# Finding the pressure at which WSiGe (I4mm) reaches a target mean nearest-neighbour distance

The task is to bring the mean nearest-neighbour distance of WSiGe (I4mm) to 2.619 Å, within 0.002 Å, by changing the pressure. Each run is a PBEsol calculation in the unnamed code. Only a fixed set of settings can be used. These are 0, 3, 6 and 12 GPa.

The first run, at 0 GPa, gives 2.627 Å. The last run gives a value that is too high. The next setting follows from the fact that pressure usually brings the atoms closer together. It is 6 GPa, and it gives 2.610 Å. Fit a straight line to the last two points. It predicts the target at about 2.8 GPa. So we try 3 GPa, which gives 2.619 Å. That is within the tolerance, so the search stops here.